Selecting from films with (010) faces that contain phosphorus by electron affinity

Target: an electron affinity of 4.40 eV within 0.03 eV, among 11 films with (010) faces that contain phosphorus. Each candidate is calculated in turn with PBEsol in GPAW 26.7.0. Structures were relaxed beforehand with r2SCAN. The band gap of the candidates, from earlier calculations:

| candidate | crystal structure | film | band gap (eV) |
|---|---|---|---|
| Al3SbPN(010) | Cm | 5.4 Å | 0.350 |
| AlGaIn2P4(010) | Cm | 10.1 Å | 1.052 |
| HgP4(010) | P2_1/c | 10.4 Å | 0.462 |
| Ga6As5P(010) | Cm | 17.9 Å | 0.889 |
| AlGa3As3P(010) | Cm | 9.9 Å | 0.828 |
| GaIn3P4(010) | Cm | 8.1 Å | 1.625 |
| Al3Ga2P5(010) | Cm | 5.8 Å | 0.418 |
| Al2Ga2AsP3(010) | Cm | 3.9 Å | 2.036 |
| AlGaInP3(010) | Cm | 7.9 Å | 1.385 |
| B4PN3(010) | Cm | 6.8 Å | 1.138 |
| Al2GaAsP2(010) | Imm2 | 9.8 Å | 0.843 |

Among films with (010) faces that contain phosphorus, those with a larger band gap have mostly had a smaller electron affinity in earlier results, which guides the search.

Starting with AlGa3As3P(010): electron affinity 4.25 eV.

Since the result falls short, the next pick has a smaller band gap: HgP4(010) at 0.462 eV, yielding 4.40 eV.

Close enough to 4.40 eV, so this is the crystal sought.